We want the strain along [0001] under uniaxial stress at which ZnTe (wurtzite) has a minimum direct gap of 2.10 eV, with a tolerance of 0.01 eV. Each run is a GLLB-SC calculation in GPAW. The crystal structures were relaxed beforehand with a different method, PBEsol. Only the following settings can be used in a run: 0, +0.8, +1.6 and +2.4 %.

Starting at 0 %, the calculation gives 2.18 eV.

The result of the first run, made at the edge of the range of settings, was above the target. This leaves settings on one side only. Of these, +0.8 % is run next, with the result 2.10 eV. This result is within the tolerance, and the search ends after two runs.